### Finding the pressure at which Li2AuBi (F-43m) reaches a target density

We want the pressure at which Li2AuBi (F-43m) has a density of 9.90 g/cm³. A tolerance of 0.05 g/cm³ is allowed. The runs use PBE in CP2K 2026.2. The available settings are 0, 2.5, 5 and 7.5 GPa. No other values can be run.

The first run is at 0 GPa. It gives 8.82 g/cm³. The current result is too low. We know that pressure raises the density. So we move to 2.5 GPa. The result there is 9.23 g/cm³. The linear estimate from the last two runs is about 6.6 GPa. We take 7.5 GPa, the closest available setting. The result is 9.89 g/cm³. The result lies within the tolerance, so the search is over.